### Search among crystals that contain boron for a target formation energy

Among 13 crystals that contain boron, one with a formation energy of -0.7163 eV/atom (tolerance 0.0500 eV/atom) is sought. Candidates are calculated one by one using LDA in VASP 6.6.1. The candidates and their mean nearest-neighbour distances, as obtained in earlier calculations, are listed here.

```
candidate  structure  mean nearest-neighbour distance (Å)
B2PN           P-4m2                                 1.72
Al2InBAs4        R3m                                 2.32
Ga2B3P3N2         Cm                                 1.77
AlB2N3          P3m1                                 1.60
NbV2B3        I4/mmm                                 2.11
NiCuBC          Amm2                                 1.81
LiBSe2          P3m1                                 2.08
CuBS2          I-42d                                 2.00
TiV2B6          R-3m                                 1.91
LiBO2           P3m1                                 1.50
AlB3AsN3        P3m1                                 1.70
AlB3SbN3        P3m1                                 1.75
NiB             Cmcm                                 1.92
```

Earlier results for crystals that contain boron show that those with a larger mean nearest-neighbour distance mostly have a higher formation energy. This guides the choice of candidates.

The first candidate is LiBSe2. Its formation energy comes out as -0.3211 eV/atom. This is too high, so a crystal with a smaller mean nearest-neighbour distance is next: NiB, with 1.92 Å. It gives -0.3100 eV/atom. Against the rule of thumb, the result for NiB increased the distance to the target. Mean nearest-neighbour distance does not account for everything, so further candidates are calculated. Since the result is above target, Ga2B3P3N2 is chosen for its smaller mean nearest-neighbour distance of 1.77 Å. It gives -0.3070 eV/atom. Contrary to the guiding rule, Ga2B3P3N2 is further from the target. Other factors besides mean nearest-neighbour distance are involved, and the search goes on. Since the result is above target, AlB2N3 is chosen for its smaller mean nearest-neighbour distance of 1.60 Å. It gives -1.2979 eV/atom. Fitting a straight line to the last two results gives a mean nearest-neighbour distance near 1.70 Å. AlB3AsN3, with 1.70 Å, is closest among those left and returns -0.9867 eV/atom. Since the result is below target, AlB3SbN3 is chosen for its larger mean nearest-neighbour distance of 1.75 Å. It gives -0.7334 eV/atom. That matches the target of -0.7163 eV/atom, so this crystal is the one sought. The search is complete after six runs.